The band gap of 9 crystals that contain indium is calculated one candidate at a time, with HSE06 in VASP, until one comes within 0.20 eV of 1.93 eV. The structures used here had been relaxed previously with a separate method, r2SCAN.

The following table gives the known mean atomic mass of every candidate.

| candidate | structure | mean atomic mass (u) |
|---|---|---|
| In2BiSb | P-4m2 | 140.1 |
| In3CuSb2Se2 | P-4m2 | 101.2 |
| AlGaInAs3 | P6_3mc | 72.7 |
| Mg3ScAl3In2O12 | Cm | 29.5 |
| Cs2InAgBr6 | Fm-3m | 96.8 |
| InTl7Te4 | P3m1 | 171.3 |
| GaIn4BN6 | Cm | 52.0 |
| Cs3InBr6 | Fm-3m | 99.3 |
| Cs2InAgCl6 | Fm-3m | 70.1 |

Previous results for crystals that contain indium show mean atomic mass and band gap varying in opposite directions in most cases, those with a higher mean atomic mass having a smaller band gap. This was used to direct the search.

For the first candidate, AlGaInAs3, the band gap comes out as 0.97 eV. The result lies below the target, so GaIn4BN6, whose mean atomic mass is lower at 52.0 u, is calculated next. It yields 1.66 eV. From the last two results, a linear estimate gives a mean atomic mass of roughly 43.9 u. The nearest remaining candidate, Mg3ScAl3In2O12, has 29.5 u and gives 4.77 eV. Within the set of candidates, the search produced no match. According to the results and the rule governing the search, a mean atomic mass between 29.5 u and 52.0 u would be required. No untried candidate has a value in this interval. The result closest to it was 1.66 eV, for GaIn4BN6.